### The linear thermal expansion coefficient at 300 K of crystals of space group I4_1md: locating a target value

Calculations with PBEsol in VASP are used to search 10 crystals of space group I4_1md for one with a linear thermal expansion coefficient at 300 K of 2.8 ×10⁻⁶/K, within 0.1 ×10⁻⁶/K. Only one candidate is calculated at a time. The table below lists the formation energy of the candidates, taken from earlier calculations.

| candidate | formation energy (eV/atom) |
|---|---|
| TaAs | −0.596 |
| RuSiO4 | −1.911 |
| TaP | −1.018 |
| NbAs | −0.751 |
| NbN | −1.349 |
| GeSnO4 | −1.737 |
| WP | −0.446 |
| HfSnO4 | −2.674 |
| NbP | −1.104 |
| MoAs | −0.252 |

Among crystals of space group I4_1md, a higher formation energy has mostly been found to go with a larger linear thermal expansion coefficient at 300 K. The choice of candidates is guided accordingly.

1. TaAs is calculated first. The result is 6.0 ×10⁻⁶/K.
2. As the result is too high, HfSnO4 is taken next, its formation energy of −2.674 eV/atom being lower. The calculation gives 2.8 ×10⁻⁶/K.

The target of 2.8 ×10⁻⁶/K is met by HfSnO4, for which 2.8 ×10⁻⁶/K is obtained. In all, two runs were needed.